We have 15 crystals of space group P3m1 and want one with an entropy at 298 K of 21.09 J/(K·mol of atoms), allowing 0.80 J/(K·mol of atoms). Calculations with PBEsol in VASP 6.6.1 are made for one candidate at a time.

The mean nearest-neighbour distance of each candidate is known from earlier calculations and is listed below.

| candidate | mean nearest-neighbour distance (Å) |
|---|---|
| Al2SbP | 2.4518 |
| Zn2CdTeSe2 | 2.4931 |
| Si7Ge | 2.3582 |
| Mg2TeS | 2.5325 |
| YScGaN3 | 2.2388 |
| CaGaGeH | 2.0778 |
| Ga2SbP | 2.4343 |
| In2SbAs | 2.6883 |
| InBP2 | 2.1232 |
| MgHgS2 | 2.4790 |
| Ga2InN3 | 1.9679 |
| Al2BSb3 | 2.4744 |
| GaAlP2 | 2.3592 |
| In2SbP | 2.6217 |
| MgCdS2 | 2.4698 |

For crystals of space group P3m1, earlier results suggest that mean nearest-neighbour distance and entropy at 298 K mostly rise together. A candidate with a larger mean nearest-neighbour distance is therefore likely to have a higher entropy at 298 K, and we choose accordingly.

First we calculate YScGaN3 and find 19.94 J/(K·mol of atoms).

Too low, then, and so the next candidate should have a larger mean nearest-neighbour distance. We take Si7Ge (2.3582 Å) and find 21.34 J/(K·mol of atoms).

This crystal meets the requirement, which completes the search.